Among 9 crystals that contain cadmium, one with a minimum optical phonon frequency of 18 cm⁻¹, within 1 cm⁻¹, is sought. Each candidate gets its own PET-OMAD-S+D3(BJ) calculation in UPET.

The candidates, with volume per atom as known from earlier calculations:

```
candidate    structure  volume per atom (Å³)
InCd2AgSe4       I-42m                26.812
Cd5Se2S3           R3m                25.266
Mg2ZnCdSe4        P3m1                24.831
Mg2Cd2Te3Se       Fmm2                30.805
CdZnS2            P3m1                21.257
Zn2CdHg2Te5       Imm2                30.607
HgCdSe2           P3m1                27.552
Mg2ZnCdS4         P3m1                21.571
Mg2CdCl6          C2/m                21.800
```

The choice follows earlier results for crystals that contain cadmium: those with a larger volume per atom mostly have a lower minimum optical phonon frequency.

The search begins with Mg2CdCl6, whose minimum optical phonon frequency is 46 cm⁻¹.

That is too high, so the next candidate should have a larger volume per atom: Zn2CdHg2Te5, with 30.607 Å³, which gives 10 cm⁻¹.

A linear estimate from the last two results points to a volume per atom near 28.650 Å³. The closest remaining candidate is HgCdSe2, at 27.552 Å³, which gives 18 cm⁻¹.

Found after three runs: this crystal is within the tolerance of the target value.